We want to find the biaxial strain in the (10-10) plane at which AlAs (wurtzite) attains a band gap of 1.595 eV, to within 0.020 eV. This is done with a series of calculations using PBE in Elk. It should be kept in mind that the geometries come from a prior relaxation with PBEsol. Runs can be made at 0, +1.2, +2.4 and +3.6 %, but not at values in between or beyond these.

Starting at 0 %, we obtain 1.754 eV. An extreme setting was used for the first run, and the value it produced is too high. This leaves settings on one side only, and the natural next step is +2.4 %. That run gives 1.436 eV. If the last two results are joined by a straight line, the target falls at about +1.2 %. The closest setting on offer is +1.2 %, which gives 1.587 eV. With this result inside the tolerance, the search stops, having taken three runs in total.